At which share of Te replaced by S does the lattice parameter b of Bi4Sb2Te9 (single layer) come to 21.4662 Å within 0.1000 Å? This was determined from a series of PET-OMAD-S calculations performed with UPET. Runs are available at 0, 33.3, 55.6, 77.8 and 100 % and at no other settings.

We began at 100 %, which yields 20.5718 Å. Since the first run was made at an extreme setting and the value obtained was too low, the remaining settings all lie on one side. Of these, 77.8 % is the next, and it gives 21.1066 Å. A linear estimate based on the last two points places the target near 63 %. We therefore ran at 55.6 %, the closest setting available, and obtained 21.4200 Å. With the target of 21.4662 Å now matched within the tolerance, the search ends after three runs.